Finding the biaxial strain in the (0001) plane that gives TiSnS4 (P-3m1) a wanted density

Here we search for the biaxial strain in the (0001) plane that gives TiSnS4 (P-3m1) a density of 4.141 g/cm³, within 0.008 g/cm³, using LDA in CP2K. The choice is limited to -1.6, -0.8, 0, +0.8 and +1.6 %, the only settings at which runs can be made.

At 0 %, the first result is 4.179 g/cm³. So far the result is too high. We know that stretching a crystal usually lowers its density, so we move to +0.8 % and get 4.142 g/cm³. The result is within the tolerance, so no more runs are needed. The search took two runs.